You want to know what strain along [001] under uniaxial stress brings the band gap of HfO2 (P4_2/nmc) to 5.99 eV, give or take 0.01 eV. I find out with TASK in GPAW. The geometries are those relaxed with PBEsol, a separate step with another method. Keep in mind that the setup allows -2, -1, 0, +1 and +2 % and nothing else.

I start at 0 % and get 5.92 eV. The value lies below the target. To find the direction, I add a run at +2 %, which gives 6.03 eV. A straight line through the last two runs reaches the target at about +1.3 %. The nearest setting available is +1 %, and it gives 5.97 eV. Although 5.99 eV falls between the results for the neighbouring settings +1 % and +2 %, neither of them comes within the tolerance, so the search ends without a match. Of the two, +1 % comes closest with 5.97 eV, and interpolating linearly between them puts the target near +1.3 %.